I want to know at which pressure the volume per atom of TiTaSi3Ge (C2) reaches 14.146 Å³, within 0.020 Å³. I answer this with PBEsol calculations in VASP 6.6.1. The available runs cover 0, 1.5, 3, 4.5 and 6 GPa and nothing in between.

The first run, at 0 GPa, gives 14.447 Å³. With the value too high, I used what is known from physics: pressure lowers the volume per atom. That pointed me to 1.5 GPa, and the run gave 14.319 Å³. Drawing a straight line through the last two results puts the target at about 3.5 GPa. At 3 GPa, the nearest setting I can use, the result is 14.197 Å³. That moved toward the target without reaching it. Next is 4.5 GPa, further on, which gives 14.079 Å³. Neither 3 GPa nor 4.5 GPa gives a result within the tolerance, although these neighbouring settings bracket the target of 14.146 Å³. 3 GPa is the closer of the two, with 14.197 Å³. If the value changes linearly between them, the target lies at about 3.6 GPa.